Crystals that contain oxygen: screening by band gap

The question considered here is which of 10 crystals that contain oxygen has a band gap of 0.48 eV, within 0.10 eV. The band gap is calculated for one candidate at a time with revPBE+D3 in SIESTA 5.4.2.

The following table gives the mean atomic mass of every candidate, which is available beforehand:

```
candidate,mean atomic mass (u)
AlInO3 (Cm),37.96
LiO (P6_3/mmc),11.47
Sr2CaO3 (P-3m1),43.89
Al4GeO8 (C2/m),23.73
AlGaO3 (C2/m),28.94
Cu2O (Pn-3m),47.70
SnO2 (rutile),50.24
AlGaO3 (R3c),28.94
Na2O (Pnma),20.66
ZnCdO2 (P-4m2),52.45
```

Among crystals that contain oxygen, a higher mean atomic mass has generally gone together with a smaller band gap in earlier results, and the search makes use of this.

1. The first calculation concerns Sr2CaO3, and the result is 3.41 eV.
2. This is too high, so a crystal with a higher mean atomic mass is taken next: ZnCdO2, whose mean atomic mass is 52.45 u. It gives 0.21 eV.
3. On a linear estimate from the two most recent results, the target corresponds to a mean atomic mass near 51.73 u. The closest remaining candidate is SnO2, at 50.24 u. Its result is 0.27 eV.
4. The value lies below the target. The search therefore turns to Cu2O, whose mean atomic mass of 47.70 u is lower, and obtains 0.44 eV.

With 0.44 eV, Cu2O reaches the target after four runs.